Runs with PBE in CP2K are used to find the thickness of a hydrogen-capped film with (110) faces at which Ge (diamond) has a band gap of 0.28 eV, to within 0.04 eV. Calculations are available only at the following settings: 6.1, 10.2, 14.3 and 18.3 Å.

The first setting tried is 14.3 Å, and the value there is 0.39 eV.

The value is too high. As a single run gives no direction, a second is made at 10.2 Å, giving 0.59 eV.

The step went the wrong way. A run on the other side, at 18.3 Å, yields 0.28 eV.

That is close enough to 0.28 eV, and no further runs are made. In total three runs were needed.

The complete record of these runs follows, arranged in the order in which they were performed.

```
thickness (Å),band gap (eV)
14.3,0.39
10.2,0.59
18.3,0.28
```